At what biaxial strain in the (0001) plane does the mean nearest-neighbour distance of SiO2 (P6_222) reach 1.6182 Å, within 0.0008 Å? We answer this with PBEsol calculations in Quantum ESPRESSO 7.5. Pick from -3, -1.5, 0, +1.5 and +3 %. Those are the only settings we can run.

First run: at 0 %, we get 1.6166 Å. With the value too low, we look to what we know: stretching a crystal usually moves its atoms apart. This points to +3 %, which gives 1.6252 Å.

One result at 0 % and one at +3 % bracket the target. So we go to +1.5 %, in between. It gives 1.6206 Å. Neither 0 % nor +1.5 % gives a result within the tolerance. These two settings sit next to each other, and 1.6182 Å lies between what they give. So there is no setting left to try. The nearest result comes from 0 %: 1.6166 Å. Joining the two results with a straight line gives about +0.6 % for the target.